### Adjusting biaxial strain in the (10-10) plane to obtain a given minimum direct gap for SiBPN4 (R3)

Using the unnamed code with HSE06, I determine at which biaxial strain in the (10-10) plane the minimum direct gap of SiBPN4 (R3) is 5.8 eV, to within 0.1 eV. All structures used here had first been relaxed with r2SCAN. The protocol allows runs at 0, +1.5, +3 and +4.5 % and at no other settings.

My first calculation is at 0 %, with a result of 6.1 eV. I began at the extreme setting of the range. That result was above the target, which leaves only the settings on one side. With +1.5 % I get 6.0 eV. I estimate the target at about +4.5 % with a straight line through the previous two runs. Running at +4.5 %, the nearest setting, I obtain 5.6 eV. From a straight line through the last two results, I expect the target near +3.0 %. At +3 %, the nearest setting I can use, the result is 5.8 eV. That meets the target of 5.8 eV within the tolerance, and the search ends after four runs.